This study searches for the strain along [010] under uniaxial stress that brings the transverse strain of Hf5W3Si6Ge2 (Pmm2) to -0.6 %, to within 0.1 %, using PET-OMAD-S calculations in UPET 0.3.1. Only the settings -2.4, -1.2, +1.2 and +2.4 % were available for the runs.

A first calculation at +2.4 % returns -1.2 %. At this point the result is too low. It is known that a crystal that is stretched in one direction usually shrinks across it. This points the search toward -1.2 %, where the value is 0.5 %. From the last two runs, a linear estimate puts the target at about +1.1 %. The closest setting available is +1.2 %, and there the result is -0.6 %. This meets the target of -0.6 % within the tolerance, so the search stops after three runs.